Search over strain along [010] under uniaxial stress for a chosen uniaxial stress of AlCuAgPt (Pmmm)

Calculations with SevenNet-l3i5 in SevenNet 0.13.0 are used to find the strain along [010] under uniaxial stress at which AlCuAgPt (Pmmm) has a uniaxial stress of -1.12 GPa, within 0.10 GPa. The workflow accepts -1.6, -0.8, +0.8 and +1.6 % as settings and no others.

At -0.8 %, the first run yields -0.60 GPa. -1.6 % is chosen next because the value is too high and more stretching needs more tensile stress. The calculation returns -1.17 GPa. This value is close enough to the target, and the search stops here. Exactly -1.12 GPa would follow at about -1.530 %, by interpolation between the runs.